This record asks which of 8 crystals of space group P3m1 has an effective hole mass of 0.65 mₑ, to within 0.02 mₑ. The effective hole mass is calculated for one candidate at a time with r2SCAN in VASP. The calculations use structures previously relaxed with a different method, r2SCAN+rVV10.

The table below lists the minimum direct gap of each candidate, taken from earlier calculations.

| candidate | minimum direct gap (eV) |
|---|---|
| GeBi3SbTe7 | 0.66 |
| GeBiSb3Se7 | 0.34 |
| Ge3Te2Se | 0.73 |
| ZnPbS2 | 1.74 |
| MgPbS2 | 1.82 |
| GeBiSb3Te7 | 0.46 |
| HgPbS2 | 1.15 |
| PbSnS2 | 1.14 |

Earlier results for crystals of space group P3m1 show that those with a larger minimum direct gap mostly have a larger effective hole mass, and this guided the choice of candidates.

A first calculation for GeBiSb3Te7 returns 0.09 mₑ.

As the result falls short of the target, the next candidate has a larger minimum direct gap. MgPbS2 (1.82 eV) yields 0.65 mₑ.

As this is close enough to the target of 0.65 mₑ, no further crystals were examined.